**Search of crystals that contain lithium for a wanted band gap**

Here the task is to pick, out of 15 crystals that contain lithium, one whose band gap is 3.89 eV, within 0.20 eV. Each candidate is run separately with r2SCAN in VASP 6.6.1.

Earlier calculations give the formation energy of every candidate, listed below.

\begin{tabular}{lrr}
\hline
candidate & structure & formation energy (eV/atom) \\
\hline
LiHf5 & P-62m & 0.20 \\
LiMgGa2 & P2/m & -0.24 \\
LiO & zinc blende & -0.77 \\
NaLiSe2 & P-3m1 & -0.99 \\
Cs2LiScCl6 & R-3m & -2.38 \\
NaLi2LaBi2 & P-3m1 & -0.88 \\
Li2GeO3 & Cmc2\_1 & -2.17 \\
Li2AlGaO4 & Pc & -2.64 \\
Li2MgZrO4 & I-4m2 & -3.01 \\
LiPtSi & half-Heusler & -0.59 \\
NaLiSc2Hf4O12 & Pm & -3.59 \\
LiCu5 & P6/mmm & 0.04 \\
Rb2LiInCl6 & R-3m & -1.91 \\
KLiMgTe2 & I-4m2 & -1.22 \\
LiZnSb & P6\_3mc & -0.46 \\
\hline
\end{tabular}

Earlier results for crystals that contain lithium show that those with a higher formation energy mostly have a smaller band gap, which helps guide the choice. For NaLiSe2, the first candidate, the calculation gives 0.67 eV. To bring the value up, Li2AlGaO4 is next, as its formation energy is lower (−2.64 eV/atom). The result is 4.92 eV. From a linear estimate, the target should be near a formation energy of −2.24 eV/atom. Among the remaining crystals, Li2GeO3 (−2.17 eV/atom) is closest and gives 4.46 eV. A straight line through the last two results puts the target at a formation energy of about −1.59 eV/atom. Of those left, Rb2LiInCl6 comes nearest (−1.91 eV/atom), and it gives 4.02 eV. Close enough: this is the crystal that was wanted.